Finding the pressure that gives TiTa5Ru6 (P2/m) the wanted volume per atom

In this exercise, the pressure is varied until the volume per atom of TiTa5Ru6 (P2/m) lies within 0.03 Å³ of 15.39 Å³. The volume per atom is calculated with PBE in VASP 6.6.1. For this exercise, the available settings are limited to 0, 3, 6 and 12 GPa.

A first calculation at 0 GPa yields 15.76 Å³. So far the result is too high, and it is known that pressure lowers the volume per atom. The search therefore continues with 6 GPa and obtains 15.40 Å³. Since this is within the tolerance, no further runs are needed. In total the search took two runs.